**The biaxial strain in the (0001) plane at which Al2GaInP4 (R3m) reaches a given density**

Question: at which biaxial strain in the (0001) plane does the density of Al2GaInP4 (R3m) reach 3.60 g/cm³, within 0.01 g/cm³? Calculations with PBEsol in the unnamed plane-wave code answer it. Only the following settings are available: -3, -2, -1 and 0 %.

The first run is at 0 %. It gives 3.49 g/cm³. Because stretching a crystal usually lowers its density and the current value is too low, the next setting to try is -1 %. This yields 3.54 g/cm³. The last two runs define a straight line. It hits the target near -2.2 %. The run at -2 %, the nearest setting, gives 3.60 g/cm³. This lies within the tolerance. The search ends.

The following table gives each run in the order it was made.

```
strain (%)	density (g/cm³)
0	3.49
-1	3.54
-2	3.60
```